## Reaching a target band gap in Ba2ZrTiO6 (Amm2) by adjusting the strain along [100] under uniaxial stress

The target is a band gap of 2.751 eV for Ba2ZrTiO6 (Amm2), with a tolerance of 0.004 eV. Runs with PBE in VASP are made at different values of the strain along [100] under uniaxial stress until it is met. No settings other than -1, -0.5, 0, +0.5 and +1 % can be run.

A first run at 0 % gives 2.773 eV. The value so far exceeds the target. To find the direction, a second run is made at +0.5 %, which gives 2.752 eV. The target of 2.751 eV is thus met within the tolerance. The search ends after two runs.